Looking among crystals of space group I-42d for a given longitudinal speed of sound

Target: a longitudinal speed of sound of 10.020 km/s (tolerance 0.100 km/s) among 9 crystals of space group I-42d. I run SevenNet-l3i5 in SevenNet 0.13.0 on one candidate after another. From earlier calculations I already have the volume per atom of each candidate:

| candidate | volume per atom (Å³) |
|---|---|
| CdSiSb2 | 31.37 |
| CdSnAs2 | 29.49 |
| MgSiN2 | 10.80 |
| MgHfAs2 | 28.05 |
| MgSiP2 | 21.22 |
| ZnSnAs2 | 26.39 |
| MnCdTe2 | 34.21 |
| In2SnTe | 38.64 |
| MgSiAs2 | 24.10 |

I go by a trend from earlier results for crystals of space group I-42d: the ones with a larger volume per atom mostly have a lower longitudinal speed of sound.

The first crystal I calculate is CdSnAs2, with a longitudinal speed of sound of 3.602 km/s. Below target, so I go to MgSiN2, with a smaller volume per atom of 10.80 Å³, and get 9.970 km/s. This is the crystal I was looking for, and the search ends after two runs.